Here the question was which of 11 crystals of space group R3m reaches a bulk modulus of 233.50 GPa, to within 8.00 GPa. The candidates were done one after another with PET-OMat-S in UPET 0.3.1. Previous calculations provide the volume per atom of all candidates, as follows:

```
candidate    volume per atom (Å³)
SnSeS                       26.05
CdZnS2                      23.10
GaB4PN4                      8.13
AlIn6Sb3As4                 31.66
HfTaNb2C4                   11.62
Mg4Zn3CdTe8                 32.87
TaVC2                       12.85
Al2GaB2N5                    9.01
CrCdSe2                     27.02
TiVWC2                      11.22
Zn2NiAuGe2                  17.22
```

A helpful pattern from earlier work on crystals of space group R3m is that those with a larger volume per atom mostly have a lower bulk modulus. We can use that to decide which candidate to try. The search begins with Zn2NiAuGe2. Its bulk modulus is 91.67 GPa. That is too low, so the next candidate should have a smaller volume per atom: GaB4PN4, with a volume per atom of 8.13 Å³. It gives 237.26 GPa. That is close enough to 233.50 GPa, so the search stops with this crystal.